The aim is to find the pressure at which the mean nearest-neighbour distance of ScGaN2 (P4/mmm) reaches 2.197 Å, within 0.002 Å. Calculations with SevenNet-0 in SevenNet 0.13.0 are used to answer this. The choice is limited to 0, 3, 6 and 12 GPa, because runs were possible only at these settings.

We start at 0 GPa, which gives 2.208 Å. Up to this point the value was too high. It is known that pressure usually brings the atoms closer together, so the search moved to 3 GPa and obtained 2.197 Å. This is within the tolerance, so the search ended after two runs.